## A wanted change in volume per atom among point defects in crystals that contain oxygen

The question is which of 8 point defects in crystals that contain oxygen comes within 0.300 % of a change in volume per atom of -2.313 %. Calculations with AM05 in VASP check one candidate at a time.

The table lists the distance to the site's neighbours of every candidate, taken from earlier calculations.

| candidate | crystal structure | defect | mean distance to neighbours (Å) |
|---|---|---|---|
| RuO2 | rutile | 25% Bi | 2.199 |
| TiNbPb2O6 | Pmm2 | 16.7% N | 2.291 |
| AlBiO3 | R3c | In-doped, cell of 40 atoms | 2.113 |
| CsAlO2 | Fd-3m | Cl-doped, cell of 32 atoms | 2.365 |
| SiSn6O8 | F-43m | 16.7% Ge | 1.881 |
| ZnO | rock salt | 12.5% Y | 2.246 |
| ZrO2 | P4_2/nmc | La-doped, cell of 24 atoms | 2.379 |
| TiSiO4 | Cmmm | 6.25% F | 2.058 |

Among point defects in crystals that contain oxygen, earlier results show that a larger distance to the site's neighbours mostly goes with a larger change in volume per atom. This guides the choice.

The first candidate is TiSiO4 with 6.25% F, with a change in volume per atom of 0.829 %.

The result exceeds the target. We move to a smaller distance to the site's neighbours and pick SiSn6O8 with 16.7% Ge (1.881 Å), which gives -2.150 %.

The result matches the target of -2.313 % within the tolerance. This is the crystal the search looks for.